The question was at which share of B replaced by Ga the transverse speed of sound of BN (zinc blende) reaches 7.063 km/s, within 0.300 km/s. I answered it with PET-OMAD-S calculations in UPET. For the setting itself, the options are limited to 0, 25, 50, 75 and 100 %.

First I tried 0 % and got 9.782 km/s. After the first result came back too high at an end of the range, the search could only go one way. 25 % was next in line and returned 7.032 km/s. With that, the target of 7.063 km/s is met within the tolerance, and the search is done. Exactly 7.063 km/s should lie at about 24.7 %, interpolating between the runs.